**Finding the isotropic strain at which PbO2 (rutile) reaches a target energy above the undeformed crystal**

The aim is to find the isotropic strain at which PbO2 (rutile) has an energy above the undeformed crystal of 9 meV/atom, to within 2 meV/atom. I use PBEsol in the unnamed code. Runs are available at -3, -2.4, -1.8, -1.2 and -0.6 % and at no other settings.

Starting at -1.8 %, I get 19 meV/atom. Result so far: too high. It is known that the energy rises as the crystal is deformed further, which points to -0.6 %. That run gives 2 meV/atom.

The results at -1.8 % and -0.6 % bracket the target. I try -1.2 % in between and get 8 meV/atom. This meets the target within the tolerance, which ends the search after three runs.